Screening crystals of space group P-3m1 for a target Fermi velocity

The task is to find, among 11 crystals of space group P-3m1, a crystal with a Fermi velocity of 2.443 ×10⁵ m/s, within 0.200 ×10⁵ m/s. Candidates are calculated one at a time with LDA in VASP 6.6.1. All structures were relaxed with PBE before these calculations.

For every candidate, the mean atomic mass is known in advance, as listed here.

```
candidate	mean atomic mass (u)
VMnAs2	64
HfCrN2	65
VMnSb2	87
TaMoN2	76
MnFeTe2	91
NiPtTe2	127
VMnP2	42
SnP	75
CoNiAs2	67
HfMoN2	76
InAuSn2	137
```

As a guide, earlier data on crystals of space group P-3m1 show that the Fermi velocity is mostly higher for those whose mean atomic mass is higher.

Candidate 1 is InAuSn2, and the result is 8.963 ×10⁵ m/s. Since the value exceeds the target, a crystal with a lower mean atomic mass is chosen next. This is VMnP2, at 42 u, which gives 2.336 ×10⁵ m/s. The search ends here, since this crystal meets the target within the tolerance.